### Search over strain along [001] under uniaxial stress for a wanted mean nearest-neighbour distance of Li2Se (antifluorite)

Here the strain along [001] under uniaxial stress is varied until the calculated mean nearest-neighbour distance of Li2Se (antifluorite) lies within 0.0008 Å of 2.5858 Å. All runs use r2SCAN in VASP. No runs can be made between the listed settings, which are -1.6, -0.8, 0, +0.8 and +1.6 %.

Starting at −0.8 %, the workflow obtains 2.5892 Å. It is known that stretching a crystal usually moves its atoms apart. With the value so far too high, the workflow continues on the side this indicates and calculates −1.6 %, which yields 2.5853 Å.

With this, the target of 2.5858 Å is met within the tolerance, and no further runs are needed. An interpolation between the calculated points places the exact value of 2.5858 Å at about −1.497 %.